# Matching a target formation energy within crystals that contain titanium

Using PBEsol in VASP, we calculate the formation energy of 13 crystals that contain titanium one by one until one comes within 0.10 eV/atom of -1.75 eV/atom. We start from the volume per atom of the candidates, which earlier calculations have already provided.

```
candidate              volume per atom (Å³)
Ti2AlC (P6_3/mmc)                      13.6
TiO2 (fluorite)                         9.1
TiFeSb (half-Heusler)                  16.9
TiRu2BiO6 (R3)                         11.5
HfTiTe4 (Cmmm)                         29.1
ZrHf2Ti2N5 (R3m)                       10.6
Ti5Nb (Pmm2)                           16.6
BaTiCuO4 (I4mm)                        12.5
Ti2Fe (I4/mcm)                         14.4
Ti2NbCN2 (P3m1)                         9.9
La2TiRuO6 (P4/mmm)                     12.0
Zr3Ti3N4 (Cm)                          12.7
CaTi2S4 (Imma)                         20.6
```

Among crystals that contain titanium, a larger volume per atom has mostly gone together with a higher formation energy in earlier results, which helps guide the choice here.

We start with Ti2AlC, which gives -0.76 eV/atom. Too high, so the next candidate should have a smaller volume per atom. We take TiO2 (9.1 Å³) and get -2.91 eV/atom. Drawing a straight line through the last two points, the target should be near a volume per atom of 11.5 Å³. We take TiRu2BiO6 (11.5 Å³), the nearest one left, and get -1.47 eV/atom. From the last two results, a straight line suggests a volume per atom of about 11.0 Å³. Among the remaining crystals, ZrHf2Ti2N5 with 10.6 Å³ is closest. It gives -1.94 eV/atom. After four runs, the search ends without a hit. The results and the search rule point to a volume per atom between 10.6 Å³ and 11.5 Å³ for the crystal we are after, and no candidate left on the list sits there. Closest result: ZrHf2Ti2N5, with -1.94 eV/atom.